# Screening crystals with the Heusler structure by lattice parameter a

Among 10 crystals with the Heusler structure, the aim was to find one whose lattice parameter a is 7.125 Å, give or take 0.040 Å. Each candidate was calculated in turn with CHGNet 0.3.0, using the chgnet package. Here are the candidates with their mean atomic mass, which we already know:

| candidate | mean atomic mass (u) |
|---|---|
| LiAl2Rh | 41.0 |
| LiInAg2 | 84.4 |
| Y2CuAu | 109.6 |
| MnInNi2 | 71.8 |
| LiGa2Ru | 61.9 |
| LiGa2Pd | 63.2 |
| RbTl2Bi | 175.8 |
| TiCo2Sn | 71.1 |
| LiGa2Ni | 51.3 |
| MnRh2Ge | 83.3 |

Among crystals with the Heusler structure, a higher mean atomic mass usually goes with a larger lattice parameter a, at least in earlier results. That steered which candidates I picked.

LiGa2Ru was calculated first and gave a lattice parameter a of 6.119 Å. Too low, so I moved to a crystal with a higher mean atomic mass, namely Y2CuAu (109.6 u), which gave 7.108 Å. This crystal fits the target, so no further candidates needed checking.